## Finding the strain along [010] under uniaxial stress at which GaInTeSe (Fmmm) reaches a target volume per atom

For GaInTeSe (Fmmm), I determine with PBEsol calculations in VASP the strain along [010] under uniaxial stress at which the volume per atom comes to 27.03 Å³ within 0.02 Å³. Only the settings -0.75, 0, +0.75 and +1.5 % could be computed, so the answer has to be chosen from among them.

My first run, at +0.75 %, gives 26.90 Å³. At this point my result was too low. It is known that stretching a crystal usually gives it more volume, so the next setting I chose was +1.5 %, and it yielded 27.02 Å³. The result agrees with 27.03 Å³ within the tolerance, which concluded the search. In total I made two runs.